## Finding the right pressure for a target lattice parameter a of Ti4Al2CN (P-3m1)

We want to find the pressure at which Ti4Al2CN (P-3m1) has a lattice parameter a of 3.04 Å, to within 0.01 Å. The calculations use PET-OMat-S in UPET 0.3.1. In this set of calculations, runs are possible at 0, 2.5, 5, 7.5 and 10 GPa and nowhere in between.

At 7.5 GPa, the first result is 2.99 Å.

We are too low at the moment. Recall that pressure usually shortens the lattice parameters. Following that, we try 2.5 GPa next, which gives 3.02 Å.

From a linear estimate, the target should lie near −0.8 GPa. The closest setting available is 0 GPa, giving 3.04 Å.

This is within the tolerance, and no further runs are needed.

The following table gathers the runs discussed above and keeps the order in which they were run.

```json
[
  {"pressure (GPa)": 7.5, "a (Å)": 2.99},
  {"pressure (GPa)": 2.5, "a (Å)": 3.02},
  {"pressure (GPa)": 0, "a (Å)": 3.04}
]
```